The task is to identify which of 8 films that contain zirconium has a density of states near the Fermi level of 0.55 states/eV per atom within 0.04 states/eV per atom. Candidates are calculated one after another with PBEsol, using VASP. The following table lists the mean nearest-neighbour distance of the candidates as determined in earlier calculations.

```
candidate      crystal structure                     film  mean nearest-neighbour distance (Å)
ZrHf2CN2(110)               I4mm                    9.1 Å                               2.1840
ZrTi2(11-20)               P-6m2                    9.4 Å                               2.7395
ZrTiSi4(010)                Amm2                    7.2 Å                               2.4906
Zr3Ti2(0001)                   –  13 Å, Ti at the surface                               2.9411
ZrPt(001)                   Cmcm                    6.4 Å                               2.6827
ZrPtSi2(010)              Pmc2_1                   13.9 Å                               2.5319
ZrMo2N3(010)              Cmc2_1                   15.0 Å                               2.1425
ZrWN2(11-20)               P-6m2                    3.6 Å                               2.0380
```

Among films that contain zirconium, earlier results indicate that the density of states near the Fermi level is mostly higher where the mean nearest-neighbour distance is larger. This trend was used in selecting candidates.

1. A first calculation is performed for ZrTi2(11-20) and yields a density of states near the Fermi level of 1.55 states/eV per atom.
2. This result is too high, so a crystal with a smaller mean nearest-neighbour distance is taken next: ZrWN2(11-20), with a mean nearest-neighbour distance of 2.0380 Å. It gives 0.53 states/eV per atom.

As this value lies within the tolerance of the target, the search among the crystals was concluded with this candidate.